The strain along [001] under uniaxial stress is sought at which the volume per atom of Zr5TiN6 (C2/m) comes to 11.604 Å³, within 0.010 Å³. The volume per atom is calculated with PBEsol in VASP. Restriction: the setting is limited to 0, +1.5, +3 and +4.5 %.

Starting at 0 %: 11.448 Å³. The value is too low. Given that stretching a crystal usually gives it more volume, the appropriate next setting is +3 %. The run with +3 % gives 11.608 Å³. The result lies within the tolerance around the target 11.604 Å³. The search stops after two runs. Interpolating between the runs gives about +2.92 % for exactly 11.604 Å³.